For NbSe2 (single layer), the biaxial strain in its plane is sought at which the maximum zone-centre phonon frequency without LO shift equals 292.0 cm⁻¹ to within 0.9 cm⁻¹. The calculations use r2SCAN in VASP. Runs may be made at -0.75, 0, +0.75 and +1.5 %. No other settings are possible.

At 0 %, the first calculation yields 294.5 cm⁻¹.

This is too high. One run does not show which direction to take, so a second run is made at +1.5 %. It gives 282.0 cm⁻¹.

The runs at 0 % and +1.5 % lie on either side of the target. The next run, at +0.75 %, gives 289.9 cm⁻¹.

Neither 0 % nor +0.75 % gives a result within the tolerance, although the target of 292.0 cm⁻¹ lies between them and no setting exists between the two. Of these, +0.75 % is closer, with 289.9 cm⁻¹. By a straight line between the two results, the target would be reached at about +0.41 %.